Objective: find the pressure at which the mean nearest-neighbour distance of CdHgS2 (P3m1) reaches 2.4866 Å, within 0.0030 Å. Method: LDA calculations in VASP. Calculations can be carried out for 0, 2, 4 and 6 GPa only, and at no other setting.

Run 1 at 6 GPa: 2.4467 Å. The current value is too low. Since pressure usually brings the atoms closer together, the next run uses 4 GPa. It gives 2.4652 Å. From a straight line through the two latest results, the target falls at roughly 1.7 GPa. The closest available setting is 2 GPa. It yields 2.4858 Å. The target of 2.4866 Å is met within tolerance, and the search stops here.